Target: a density of 5.74 g/cm³ within 0.01 g/cm³ for Ti2Pb2P3Cl3 (P-6m2). Variable: pressure. Calculations: r2SCAN, the unnamed code. Only the settings 0, 0.5, 1 and 1.5 GPa are available for calculation.

Run 1 (0 GPa): 5.58 g/cm³.
Result so far: too low. Known relation: pressure raises the density. Next setting accordingly: 1 GPa. Value: 5.71 g/cm³.
Right direction, too short. Next run at 1.5 GPa: 5.76 g/cm³.
No setting meets the target. The neighbouring settings 1 GPa and 1.5 GPa give results on either side of 5.74 g/cm³, but neither lies within the tolerance. The closer is 1.5 GPa, with 5.76 g/cm³. Linear interpolation between the two results reaches the target at about 1.30 GPa.